Target: a Fermi velocity of 3.319 ×10⁵ m/s, within 0.100 ×10⁵ m/s, among 12 crystals that contain sulfur. Candidates are computed in turn with PBE in CP2K. The structures were relaxed beforehand with PBE+D3(BJ), a different method.

Each candidate's mean atomic mass is known beforehand and listed below.

| candidate | structure | mean atomic mass (u) |
|---|---|---|
| PtTeS | P3m1 | 118.2 |
| TaS2 | R3m | 81.7 |
| MoS2 | CdI2 type | 53.4 |
| PdS2 | CdI2 type | 56.8 |
| TaS2 | CdI2 type | 81.7 |
| TiTeS | P3m1 | 69.2 |
| MoS2 | R-3m | 53.4 |
| SnSeS | R3m | 76.6 |
| WS3 | ReO3 type | 70.0 |
| TiSeS | R3m | 53.0 |
| VS2 | CdI2 type | 38.4 |
| RuS2 | CdI2 type | 55.1 |

Earlier results for crystals that contain sulfur show that a higher mean atomic mass mostly goes with a higher Fermi velocity, which guides the choice.

First up is PdS2, at 4.200 ×10⁵ m/s. This is too high. The next candidate should have a lower mean atomic mass. VS2, at 38.4 u, gives 3.383 ×10⁵ m/s. The result meets the target of 3.319 ×10⁵ m/s, which ends the search with this crystal.